Using rev-vdW-DF2 calculations in VASP, one crystal at a time, we look among 10 single layers that contain iodine for a band gap of 1.123 eV, within 0.080 eV. From earlier calculations we have the mean nearest-neighbour distance for each candidate. These values are shown below.

```
candidate  mean nearest-neighbour distance (Å)
TiAsI                                    2.634
MnBi2P2I2                                2.887
La2GeI2                                  3.161
CoNiI4                                   2.656
CdI2                                     3.011
CdSnI3Br                                 2.964
In2IBr                                   3.114
CrPI                                     2.505
MgZnI4                                   2.879
TaInPI                                   2.619
```

Among single layers that contain iodine, earlier results show that a larger mean nearest-neighbour distance mostly goes with a larger band gap. This trend helps us decide which candidate to try next.

1. Beginning with CrPI, we find 0.000 eV.
2. We are below the target and therefore move to a larger mean nearest-neighbour distance. For MgZnI4, at 2.879 Å, we find 1.997 eV.
3. The straight line through the two latest results meets the target at a mean nearest-neighbour distance of about 2.715 Å. Among the remaining crystals CoNiI4, with 2.656 Å, is closest, and its result is 0.000 eV.

Having completed three runs, we can state the outcome of the exercise. The rule of the search, read against the results obtained, requires a mean nearest-neighbour distance between 2.656 Å and 2.879 Å if the crystal is to reach 1.123 eV. Since none of the remaining candidates has a mean nearest-neighbour distance in that range, the search stops here without a match, the nearest result being 1.997 eV for MgZnI4.